Which of 12 films with (001) faces reaches an ionisation energy of 5.70 eV within 0.10 eV? I address this with TPSS calculations in VASP, one candidate after another. The geometries come from an earlier relaxation with r2SCAN, not from the method used for the properties.

I start from the band gap values of the candidates, known from earlier calculations and collected in the following table.

```
candidate    crystal structure    film  band gap (eV)
NaI(001)             rock salt  12.8 Å           4.09
TaNO(001)               P2_1/c  10.3 Å           1.98
HfSnO4(001)             P2_1/m  13.6 Å           2.39
MgTe(001)            rock salt  17.9 Å           0.81
BeO(001)              P4_2/mnm   8.1 Å           5.65
CsReO4(001)           I4_1/amd  14.7 Å           4.30
SiO2(001)             P4_12_12   7.1 Å           3.95
In2AsP(001)              P2_13  11.1 Å           0.62
SrZrO3(001)               Pnma   8.6 Å           3.69
NaSbO2(001)               C2/c   8.7 Å           1.98
HfO2(001)               rutile   8.0 Å           3.46
AgCl(001)            rock salt   8.2 Å           1.26
```

In earlier results for films with (001) faces, candidates with a larger band gap mostly showed a higher ionisation energy. I choose the next candidate accordingly. I start with NaSbO2(001), whose ionisation energy comes out as 4.58 eV. Since the value is too low, the next candidate should have a larger band gap. I take HfO2(001) (3.46 eV), which yields 5.15 eV. Drawing a straight line through the two most recent results, I place the target at a band gap of about 4.89 eV. Among those left, CsReO4(001) (4.30 eV) lies nearest and gives 7.38 eV. A linear estimate from the last two points gives a band gap of about 3.67 eV. I therefore calculate SrZrO3(001), with 3.69 eV the closest remaining, and get 5.73 eV. The value agrees with 5.70 eV within the tolerance, so this crystal is the answer to the search.